Searching films with (0001) faces for one with the wanted ionisation energy

Among 12 films with (0001) faces, the aim was to find one whose ionisation energy is 5.79 eV, give or take 0.10 eV. Each candidate was calculated in turn with PBE+D3(BJ), using VASP. These calculations start from structures relaxed earlier with PBEsol.

For each candidate, the band gap is known from earlier work, and I've listed it below.

| candidate | crystal structure | film | band gap (eV) |
|---|---|---|---|
| CO2(0001) | P3_121 | 4.6 Å | 5.48 |
| GeO2(0001) | P3_221 | 7.6 Å | 2.69 |
| Si3N4(0001) | – | 7 Å, N at the surface | 1.91 |
| Al2O3(0001) | R-3c | 4.3 Å | 3.33 |
| Si15Sb2N18(0001) | – | 7 Å, Sb at the surface | 1.47 |
| SiO2(0001) | P3_221 | 9.1 Å | 3.75 |
| Si15As2N18(0001) | – | 7 Å, As at the surface | 1.15 |
| Si15P2N18(0001) | – | 7 Å, P at the surface | 1.48 |
| Sn3N4(0001) | P6_3/m | 3.4 Å | 1.24 |
| Bi2O3(0001) | R-3c | 6.9 Å | 2.13 |
| MgSnO3(0001) | R-3 | 9.4 Å | 3.07 |
| SnO2(0001) | P3_221 | 10.4 Å | 1.78 |

I chose candidates with one trend in mind: in earlier results for films with (0001) faces, those with a larger band gap tend to have a higher ionisation energy.

1. I started with SiO2(0001), which came out at 8.35 eV.
2. Too high, so I moved to a crystal with a smaller band gap, namely Si15P2N18(0001) (1.48 eV), which gave 5.78 eV.

So this is the crystal in question, and the search ended after two runs.